Dependence of the band gap of SnPb2O3 (P2_1/m) on the strain along [100] under uniaxial stress and search for a target value

Runs at different values of the strain along [100] under uniaxial stress were performed with rev-vdW-DF2 in Quantum ESPRESSO 7.5 in order to bring the band gap of SnPb2O3 (P2_1/m) to 0.458 eV, within 0.005 eV. The set of settings for which runs are possible is limited to -3.6, -2.4, -1.2 and 0 %.

The first calculation, at 0 %, gives 0.529 eV. A value that was too high was obtained at the extreme setting used first, so that only one side of the range was left to be searched. The calculation with -1.2 % gave 0.489 eV. The last two runs define a straight line that meets the target near -2.1 %. The closest setting that can be used is -2.4 %, which gives 0.455 eV. The target value, 0.458 eV, is thus reached within the tolerance, and the search was stopped.